Goal: find among 16 crystals that contain germanium one with a minimum direct gap of 4.54 eV within 0.20 eV. Candidates are calculated one after another using mBJ in VASP 6.6.1. Before these calculations, the geometries were relaxed with r2SCAN. The table lists the mean atomic mass of all candidates, known beforehand.

```
candidate	mean atomic mass (u)
Zr3SiGe2N8 (Pm)	39.9
MgGeO3 (R-3c)	29.0
InGe3H3O6 (R3m)	33.2
GeO2 (P6_222)	34.9
Ti2ZnGeO6 (R3)	33.0
Si7Ge4Sn (Cm)	50.5
ZnGeAs2 (I-42d)	72.0
MgCdGePbO6 (R3)	51.3
TlGeI3 (R3m)	131.5
ZrGeO4 (Cmmm)	38.0
Ge3N4 (Fd-3m)	39.1
Si5Ge2SnC4 (R3)	37.7
HfSiGeO6 (P2)	41.7
ZnAu2GeS4 (I-42m)	82.5
Ru4Si3Ge (R3)	70.1
ZrHfGe2O8 (P2)	45.2
```

The search relies on earlier results for crystals that contain germanium. In these, the minimum direct gap is mostly smaller where the mean atomic mass is higher.

The search starts with Ru4Si3Ge, which gives 0.34 eV.

The result is below the target. Ti2ZnGeO6 has a lower mean atomic mass (33.0 u) and is tried next. It gives 2.07 eV.

Too low. So the next pick has a lower mean atomic mass. MgGeO3, with 29.0 u, gives 4.49 eV.

MgGeO3 meets the target with 4.49 eV. The search took three runs.